Calculations with SevenNet-l3i5 in SevenNet are used to determine the biaxial strain in the (0001) plane at which Y2ScInN4 (R3m) has a volume per atom of 13.121 Å³, within 0.030 Å³. Calculations are available only at -3.6, -2.4, -1.2 and 0 %, so the question can be answered only for these settings.

The first run, at 0 %, gives 13.573 Å³. Given that stretching a crystal usually gives it more volume, and that the present value is too high, the setting -2.4 % follows. Its result is 13.138 Å³. That value is acceptable, and the search is complete.